The task is to find the biaxial strain in the (001) plane at which the minimum direct gap of MgF2 (rutile) reaches 6.823 eV, within 0.010 eV. We answer it with PBE calculations in Quantum ESPRESSO. Calculations are available only at -1.6, -0.8, 0, +0.8 and +1.6 %, so the answer has to be chosen from among these settings.

At +0.8 %, the first run gives a value of 6.759 eV.

The result falls short of the target, and one run cannot tell us which way to go. A second run at +1.6 % gives 6.702 eV.

Taking the last two runs as points on a straight line puts the target at roughly -0.10 %. Running at 0 %, as near to that as the settings allow, gives 6.816 eV.

With this result inside the tolerance, the search is finished.